We want the mean nearest-neighbour distance of GaInSb2 (P3m1) to come to 2.687 Å, give or take 0.001 Å, and we look for the strain along [0001] under uniaxial stress that does this. Each run is a PBEsol calculation in VASP 6.6.1. Our choice is restricted to -4.5, -3, -1.5 and 0 %, because these are the only settings at which a run can be done.

We start at 0 % and obtain 2.698 Å. So far the result is too high. We know that stretching a crystal usually moves its atoms apart, and this tells us which side to move to. The next setting is -1.5 %, and it gives 2.687 Å. Since this lies within the tolerance, we stop here.